Using GPAW with PBEsol, we calculate the change in volume per atom of 10 silicon-doped crystals that contain oxygen, one at a time, looking for a value of 2.6 % within 0.2 %.

Earlier calculations give the distance to the site's neighbours of each candidate, as listed in the table below.

| candidate | crystal structure | defect | mean distance to neighbours (Å) |
|---|---|---|---|
| HfO2 | P2_1/c | Si-doped, cell of 24 atoms | 2.03 |
| CdAs2O6 | P-31m | Si-doped, cell of 27 atoms | 1.80 |
| TiO2 | P4_2/mnm | Si-doped, cell of 24 atoms | 1.83 |
| GePbB2O6 | R-3 | Si-doped, cell of 40 atoms | 1.71 |
| GeO2 | P4_2/mnm | Si-doped, cell of 24 atoms | 1.82 |
| MgZnGe2O6 | R3 | Si-doped, cell of 40 atoms | 1.82 |
| BPO4 | I-4 | Si-doped, cell of 30 atoms | 1.63 |
| TaBO4 | I4_1/amd | Si-doped, cell of 36 atoms | 1.60 |
| GeSnO4 | Cmmm | Si-doped, cell of 24 atoms | 1.84 |
| ZnGeO3 | R-3 | Si-doped, cell of 40 atoms | 1.82 |

Among silicon-doped crystals that contain oxygen, a larger distance to the site's neighbours has mostly gone with a smaller change in volume per atom in earlier results. This helps us decide which candidate to try. The first candidate is Si-doped CdAs2O6, whose change in volume per atom comes out at -1.6 %. Too low. A smaller distance to the site's neighbours should help, so Si-doped TaBO4 is next, with a distance to the site's neighbours of 1.60 Å. It gives 3.5 %. A linear estimate from the last two results suggests a distance to the site's neighbours of about 1.64 Å. Among those left, Si-doped BPO4 is nearest, with 1.63 Å. Its result is 2.7 %. As this falls within the tolerance, the search ends with this crystal, after three runs in total.